Finding the biaxial strain in the (100) plane at which AlGa2As2P (I-4m2) reaches a target band gap

Calculations with r2SCAN+D3(BJ) in GPAW are used to find the biaxial strain in the (100) plane at which the band gap of AlGa2As2P (I-4m2) equals 1.124 eV within 0.070 eV. Only the settings -3.6, -2.4, -1.2 and 0 % are available for calculation, and no values in between can be run.

Starting at −2.4 %, the result is 1.299 eV.

Too high, but the direction is not yet clear from a single run. A second run at −3.6 % gives 0.961 eV.

Between the adjacent settings −3.6 % and −2.4 % the result crosses 1.124 eV, but neither lands within the tolerance, so no available setting fits. The nearest result is 0.961 eV, from −3.6 %. A straight line through both results meets the target at roughly −3.0 %.